The search covers 13 crystals of space group Fmm2 and seeks a minimum optical phonon frequency of 37.5 cm⁻¹, within 3.0 cm⁻¹. The minimum optical phonon frequency of each candidate is calculated separately with MACE-MPA-0 in MACE. The table below lists the bulk modulus of every candidate, taken from earlier calculations.

```
candidate	bulk modulus (GPa)
W3Si4Ge2	255.02
Nb2WMo2	273.38
CdRh2Pb3	77.03
FeCoNi2B2	243.18
Fe2CoNiB2	228.90
TiTaAl9Mo	147.76
Mo3Si4Ge2	212.66
Ga2Ag2TeSe3	41.54
MnFe2CoB2	174.15
Ti2W2C3N	330.99
Ti3MoSi2	186.66
MnCoNi2B2	196.23
ZrHf6TaN8	271.92
```

Within crystals of space group Fmm2, earlier results link a higher bulk modulus to a higher minimum optical phonon frequency in most cases. The candidates are chosen accordingly. For W3Si4Ge2, the first candidate, the calculation gives 111.6 cm⁻¹. To bring the value down, the next candidate is CdRh2Pb3, with a lower bulk modulus of 77.03 GPa. Its result is 56.4 cm⁻¹. Too high a value calls for a lower bulk modulus, so Ga2Ag2TeSe3 (41.54 GPa) follows. It gives 38.6 cm⁻¹. This crystal fulfils the condition, which concludes the search.